**Adjustment of biaxial strain in the plane normal to [111] to meet a volume per atom specification for SnTe (rock salt)**

This memo reports a search for the biaxial strain in the plane normal to [111] at which SnTe (rock salt) has a volume per atom of 31.53 Å³, to within 0.03 Å³. All runs use PBEsol in the unnamed code. Only the following settings can be checked: -2.5, -2.08, -1.67, -1.25, -0.83, 0, +0.42, +0.83, +1.25, +1.67, +2.08 and +2.5 %.

Starting at +2.08 % yields 31.70 Å³. The value so far is too high. Since stretching a crystal usually gives it more volume, the next run moves to -0.83 %, which gives 30.84 Å³. From the last two points, a linear estimate places the target at about +1.50 %. The run at +1.67 %, the closest setting, returns 31.59 Å³.

With the target bracketed by -0.83 % and +1.67 %, +0.83 % was chosen next and gives 31.34 Å³. Since the results at +0.83 % and +1.67 % bracket the target, the next run is at +1.25 %, which lies between them. Result: 31.46 Å³. The search ends without a match. The target of 31.53 Å³ lies between the results for +1.25 % and +1.67 %, two neighbouring settings, but neither is within tolerance. The closest is +1.67 %, with 31.59 Å³. A straight line between the two results reaches the target at about +1.48 %.